Biaxial strain in the (001) plane required for a chosen density in FePt (P4/mmm)

At what biaxial strain in the (001) plane does the density of FePt (P4/mmm) reach 15.42 g/cm³, within 0.02 g/cm³? We answer this with PBEsol calculations in VASP. Calculations can only be run at the following settings: -0.8, 0, +0.8 and +1.6 %.

At 0 % the result is 15.65 g/cm³. Because stretching a crystal usually lowers its density, a result that is too high calls for a move towards +0.8 %. That run gives 15.53 g/cm³. Drawing a straight line through the last two results suggests about +1.53 %. The nearest setting we can use is +1.6 %, giving 15.42 g/cm³. That meets the tolerance, and the search finishes after three runs.